Finding the biaxial strain in the (111) plane that gives AlRu (CsCl type) a chosen mean nearest-neighbour distance

The biaxial strain in the (111) plane is varied until the mean nearest-neighbour distance of AlRu (CsCl type), calculated with PET-OMat-S in UPET, lies within 0.0020 Å of 2.5879 Å. Calculations are available only at -2.25, -1.5, -0.75 and 0 %.

The first run, at 0 %, gives 2.6024 Å. The value so far is too high. Since stretching a crystal usually moves its atoms apart, the next setting is -0.75 %, which gives 2.5865 Å. That lies close enough to the target of 2.5879 Å, and the search stops here.